**Screening of crystals of two elements by density of states at the Fermi level**

This search looked among 10 crystals of two elements for one with a density of states at the Fermi level of 1.5 states/eV per atom, within 0.1 states/eV per atom, calculating one candidate after another with LDA in Elk 10.4.9. Before these calculations, the structures had been relaxed with PBE.

The candidates, with their mean atomic mass as already known:

```
candidate	mean atomic mass (u)
CeZr3 (Cu3Au type)	103.4
Ag2Cl (CdI2 type)	83.7
Ag2F (CdI2 type)	78.2
YS (rock salt)	60.5
TaZn2 (cubic Laves)	103.9
YSe (rock salt)	83.9
Ag2O (CdI2 type)	77.2
RhRu (P2/m)	102.0
Si3C (P-4m2)	24.1
HfZn2 (cubic Laves)	103.1
```

The choice was guided by earlier results for crystals of two elements, in which a higher mean atomic mass mostly went with a higher density of states at the Fermi level. The search began with Si3C, which gave 0.1 states/eV per atom. The value was below the target. A higher mean atomic mass was needed, and YSe, at 83.9 u, gave 0.5 states/eV per atom. Too low, so the search moved to a higher mean atomic mass, choosing CeZr3 at 103.4 u. It gave 1.9 states/eV per atom. Drawing a straight line through the last two results gave a mean atomic mass of about 97.8 u. RhRu, at 102.0 u, was closest among those left and gave 1.1 states/eV per atom. The result was too low. Next came HfZn2, with a higher mean atomic mass of 103.1 u, which gave 1.5 states/eV per atom. The crystal sought had been found, after five runs.